We look for the strain along a shortest lattice vector under uniaxial stress that brings the minimum direct gap of HfSeS (single layer) to 1.31 eV, with a tolerance of 0.01 eV, using PBEsol calculations in VASP. Calculations can only be run at the following settings: 0, +0.8, +1.6 and +3.2 %.

A first run at +0.8 % yields 1.47 eV. This is too high. With only one run it is not clear which way to go, so a second run is made at 0 %. It gives 1.53 eV. From a straight line through the two most recent points, the target lies near +2.93 %. At +3.2 %, the nearest available setting, the result is 1.31 eV. As this falls within the tolerance, we stop the search, having made three runs in total.